The question considered here is the biaxial strain in the (0001) plane at which Hf2Se3S (P3m1) attains an in-plane stress of -3.45 GPa, with a tolerance of 0.30 GPa. Calculations with r2SCAN+rVV10, carried out in VASP 6.6.1, are used to answer it. Calculations are available only at -2, -1, +1 and +2 %.

The first run, at +2 %, gives 2.91 GPa.

The value obtained so far is too high. Since more stretching needs more tensile stress, the next setting is -1 %, which gives -1.64 GPa.

The last two results, joined by a straight line, point to about -2.2 %. The nearest available setting is used, at -2 %, and gives -3.41 GPa.

This satisfies the tolerance. The search therefore ends, having required three runs in total.